This section determines the thickness of a film with (110) faces at which YCu (CsCl type) has a density of states near the Fermi level of 0.846 states/eV per atom, within 0.007 states/eV per atom, using PBEsol in VASP 6.6.1. For this search, the permitted settings are 7.3, 9.7, 12.1 and 14.5 Å and no others.

A first run at 7.3 Å results in 0.889 states/eV per atom. A value that is too high, from a first run at an extreme setting, leaves settings on one side only. Next in line was 9.7 Å, which gave 0.845 states/eV per atom. The target of 0.846 states/eV per atom is met within the tolerance, and no further runs are needed.